Control of the maximum zone-centre phonon frequency without LO shift of GaAlP2 (P3m1) by the strain along [0001] under uniaxial stress

The task is to find the strain along [0001] under uniaxial stress at which GaAlP2 (P3m1) has a maximum zone-centre phonon frequency without LO shift of 429.33 cm⁻¹, within 0.40 cm⁻¹, using PET-MAD-S 1.6 in UPET. Calculations are available only at the following settings: -1.6, -0.8, 0, +0.8 and +1.6 %.

The search begins at 0 %, with a result of 433.50 cm⁻¹. The result lies above the target, and one run cannot show which way to move. The run at +1.6 % gives 429.55 cm⁻¹. The target of 429.33 cm⁻¹ is thus met within the tolerance, and the search stops here.